Matching a set electron affinity among sheets that contain platinum

Target: an electron affinity of 5.393 eV, within 0.030 eV, among 9 sheets that contain platinum. Candidates are run one by one with rev-vdW-DF2 in VASP.

The table lists the band gap of every candidate, taken from earlier calculations.

```
candidate,form,band gap (eV)
PtSn2S6,2 layers,1.400
Pt3Se4S2,single layer,1.278
Pt2SnSe4S2,single layer,1.646
PtSe2,single layer,1.276
PtS2,single layer,1.781
Pt2Se3S,2 layers,0.341
PdPtS4,single layer,1.122
PdPt3S8,2 layers,0.654
PtSnS4,single layer,1.174
```

Among sheets that contain platinum, a larger band gap has mostly gone with a smaller electron affinity in earlier results, and the choice follows this.

Calculated first, PtSe2 has an electron affinity of 4.581 eV. Too low, so next is PdPt3S8, with its smaller band gap (0.654 eV). It comes out at 5.470 eV. That is too high, so a crystal with a larger band gap is next: PdPtS4, at 1.122 eV. It gives 5.401 eV. The match to 5.393 eV identifies this crystal as the one sought. Three runs were made in all.